The search looks among 11 germanium-doped crystals for one with a substitution energy of 3.9 eV, to within 0.2 eV. Candidates are calculated one after the other with r2SCAN in VASP. The table below lists the change in volume per atom of every candidate, taken from earlier calculations.

```
candidate	crystal structure	defect	change in volume (%)
LuAl2BiO6	R3	Ge-doped, cell of 40 atoms	-0.770
Al4InAs2P3	Imm2	Ge-doped, cell of 30 atoms	0.309
Sc3AlN4	Cmmm	Ge-doped, cell of 32 atoms	5.190
Ga6PN5	P3m1	Ge-doped, cell of 36 atoms	4.038
SrSi2	P4_332	Ge-doped, cell of 24 atoms	0.582
Li2SiO3	Cmc2_1	Ge-doped, cell of 36 atoms	1.409
Pb3O4	Pbam	Ge-doped, cell of 28 atoms	-0.079
Cu3AsS4	P-43m	Ge-doped, cell of 32 atoms	-0.431
RuSi	CsCl type	Ge-doped, cell of 32 atoms	0.675
B3AsP2	Pmm2	Ge-doped, cell of 24 atoms	4.731
NiSi	Pmmn	Ge-doped, cell of 32 atoms	0.965
```

The choice is guided by a trend seen in earlier results for germanium-doped crystals: those with a larger change in volume per atom mostly show a higher substitution energy. Starting with Ge-doped Al4InAs2P3, the substitution energy comes out at 2.3 eV. Since the value is too low, the search turns to a larger change in volume per atom, choosing Ge-doped Li2SiO3 (1.409 %). It gives 3.7 eV. Since the value is within the tolerance, this crystal is the answer, and no further crystals need to be checked.